Finding the biaxial strain in the (110) plane that gives CdGeP2 (I-42d) a target volume per atom

Using PBEsol in SIESTA 5.4.2, the biaxial strain in the (110) plane was adjusted from run to run to bring the volume per atom of CdGeP2 (I-42d) to 22.79 Å³, within 0.04 Å³. The available settings are limited to 0, +0.8, +1.6 and +2.4 %.

At 0 %, the starting point, the result is 22.31 Å³. The current value is too low, and stretching a crystal usually gives it more volume. The search therefore continued with +0.8 %, which produced 22.54 Å³.

Drawing a straight line through the last two results puts the target near +1.67 %. At +1.6 %, the nearest setting available, the value is 22.79 Å³. The value is accepted, being within the tolerance, and the search ends.